**Searching among crystals of three elements for a given mean nearest-neighbour distance**

The task is to find, among 10 crystals of three elements, a crystal with a mean nearest-neighbour distance of 2.552 Å, to within 0.010 Å. Each candidate is calculated separately with HSE06 in the unnamed plane-wave code. The mean atomic mass is already known for every candidate. It is listed below.

| candidate | mean atomic mass (u) |
|---|---|
| Fe2PtPb (F-43m) | 128 |
| Al2CuIr (Heusler) | 77 |
| Zr3AlN (Cmcm) | 63 |
| NiAuSn2 (P-3m1) | 123 |
| SrCd3O4 (Pm-3m) | 61 |
| Zn2TeSe (P-4m2) | 84 |
| SrCaO2 (P4/mmm) | 40 |
| Al2PtIr (Heusler) | 110 |
| RuMoGe (P-6m2) | 90 |
| Cu8Se3O (F-43m) | 63 |

We can make use of earlier results for crystals of three elements. In those, the mean atomic mass and the mean nearest-neighbour distance mostly rise together, so a higher mean atomic mass points to a larger mean nearest-neighbour distance.

The first candidate is Zr3AlN, which gives 2.385 Å.

We are below the target, so the next crystal should have a higher mean atomic mass. RuMoGe fits, with 90 u, and gives 2.550 Å.

The result lies within the tolerance, so we have found the crystal we wanted after two runs.